**Searching crystals that contain arsenic for a target minimum direct gap**

Task: among 10 crystals that contain arsenic, find one with a minimum direct gap of 1.3 eV, within 0.1 eV. I compute one candidate at a time, using PBEsol in VASP 6.6.1. I relaxed all crystal structures with LDA before these calculations. Each candidate with its known mean atomic mass:

```
candidate,structure,mean atomic mass (u)
Ga2InAs3,Imm2,79.84
AlGaInAs3,P3m1,72.72
In4AsP3,Amm2,78.39
Al2AsP,R3m,39.96
Ga4AsP3,Amm2,55.84
Al4AsP3,Amm2,34.47
Al2AsP,P3m1,39.96
AlIn3As4,Cm,83.89
Ga2SbAs,P-4m2,84.03
Al2SbAs,R3m,62.66
```

I rely on a trend seen in earlier results for crystals that contain arsenic: a higher mean atomic mass usually means a smaller minimum direct gap.

Starting with AlIn3As4: 0.3 eV.

Too low a result was obtained, and the next candidate, Ga4AsP3, was picked for its lower mean atomic mass of 55.84 u. Its result is 1.3 eV.

That matches 1.3 eV, so the search ends here.